Screening crystals that contain aluminium for a target volume per atom

Target: a volume per atom of 21.60 Å³, within 0.70 Å³, among 15 crystals that contain aluminium. Each candidate is calculated with PET-MAD-S 1.6 in UPET 0.3.1, one after the other. For all candidates, the mean atomic mass is known beforehand:

| candidate | structure | mean atomic mass (u) |
|---|---|---|
| AlGaB2N4 | Cm | 22 |
| RbAlPBr | Cc | 56 |
| Al3In3Sb2AsP3 | Aem2 | 70 |
| Al5Sb2As2P | R3m | 56 |
| Al4Cu3Pt | P4/mmm | 62 |
| AlInSbN | P3m1 | 69 |
| Zr4AlN3 | P6_3/mmc | 54 |
| AlB2P3 | P3m1 | 24 |
| BaAl9Fe2 | P6/mmm | 41 |
| Al2In4SbN5 | Cm | 59 |
| AlMoN2 | P-3m1 | 38 |
| TaAl5 | P-3m1 | 53 |
| TiNbAlC | P-3m1 | 45 |
| Al2InN3 | Imm2 | 35 |
| Al2Ga2SbAsP2 | Cm | 57 |

Earlier results for crystals that contain aluminium show that those with a higher mean atomic mass mostly have a larger volume per atom. The search uses this to choose the next candidate.

First calculated is TaAl5. Its volume per atom comes out as 16.37 Å³.

The result is too low, so the next candidate has a higher mean atomic mass: Al4Cu3Pt, with 62 u. It gives 13.42 Å³.

Against expectation, Al4Cu3Pt moves the result away from the target. Since mean atomic mass does not account for everything, the search proceeds. Since the value is below the target, a crystal with a higher mean atomic mass is chosen next. This is Al3In3Sb2AsP3, at 70 u, and it gives 25.89 Å³.

The last two results define a straight line that meets the target at a mean atomic mass of about 67 u. The nearest remaining candidate, AlInSbN at 69 u, yields 21.57 Å³.

This crystal meets the target of 21.60 Å³, found after four runs.